# Target refractive index among crystals of space group R-3c

This search goes through 15 crystals of space group R-3c to find a refractive index of 1.502 within 0.050. The calculations use PBEsol in VASP, one candidate at a time.

The table below gives the band gap of each candidate. All values come from earlier calculations.

```
candidate  band gap (eV)
LaYO3               4.28
AlGaO3              2.99
LaGaO3              3.69
Ga2O3               2.67
CsSrF3              6.39
AgNO3               1.50
ScBSe3              0.83
NaNO3               3.00
Ca4PdO6             1.85
LaScO3              4.02
CaCS3               1.32
Sr3LiSbO6           3.29
LaLuO3              3.82
CdCS3               0.63
CaCO3               5.00
```

Earlier results are available for crystals of space group R-3c. They show that the refractive index mostly falls as the band gap rises, so a larger band gap points to a lower refractive index. This guides the selection. The first candidate is Ca4PdO6, with a refractive index of 2.262. The result is above the target. A larger band gap is chosen next: CaCO3, with 5.00 eV, which gives 1.671. From a straight line through the last two results, the target lies at a band gap of about 5.90 eV. The next candidate is CsSrF3, with 6.39 eV. Its result is 1.515. This crystal meets the target within the tolerance. The search is complete.